Among 10 point defects in crystals that contain niobium, a crystal with a change in volume per atom of 1.43 % is sought, with a tolerance of 0.20 %. Each candidate is calculated in turn, using r2SCAN+D3(BJ)-ATM in the unnamed code. For each candidate, the distance to the site's neighbours is available from earlier calculations. The table that follows gives these values.

| candidate | crystal structure | defect | mean distance to neighbours (Å) |
|---|---|---|---|
| NbMoSe2S2 | P-6m2 | 25% Bi | 2.9722 |
| LiNb3O8 | Cmcm | Zn-doped, cell of 48 atoms | 1.8562 |
| Zr3HfNb2N6 | P-6m2 | 16.7% Sn | 2.7887 |
| K2TaNbO6 | P4/mmm | W-doped, cell of 40 atoms | 1.9387 |
| LiNbO2 | P6_3/mmc | P-doped, cell of 32 atoms | 2.3138 |
| TiNbW2Se4S4 | P-6m2 | 6.25% Sb | 2.7765 |
| Nb4P3C | P3m1 | 5.56% S | 2.6358 |
| Mg3Nb6O11 | P-3m1 | Mo-doped, cell of 40 atoms | 2.1314 |
| NbAlO4 | C2/m | P-doped, cell of 48 atoms | 2.2740 |
| NbS2 | CdI2 type | As-doped, cell of 27 atoms | 2.5842 |

For point defects in crystals that contain niobium, earlier results link distance to the site's neighbours and change in volume per atom. Those with a larger distance to the site's neighbours mostly have a larger change in volume per atom. This relation guides the choice.

The first calculation is for Nb4P3C with 5.56% S. It yields a change in volume per atom of 0.26 %. Being below the target, this calls for a candidate with a larger distance to the site's neighbours. Zr3HfNb2N6 with 16.7% Sn, at 2.7887 Å, gives 3.81 %. A straight line through the last two points indicates a distance to the site's neighbours of about 2.6862 Å, and TiNbW2Se4S4 with 6.25% Sb, whose distance to the site's neighbours of 2.7765 Å is the nearest among the rest, returns 0.51 %. The three runs did not yield a crystal that meets the target of 1.43 %. On the basis of the results and the search rule, such a crystal would have a distance to the site's neighbours between 2.7765 Å and 2.7887 Å. There is no remaining candidate in that range. The closest value obtained was 0.51 %, for TiNbW2Se4S4 with 6.25% Sb.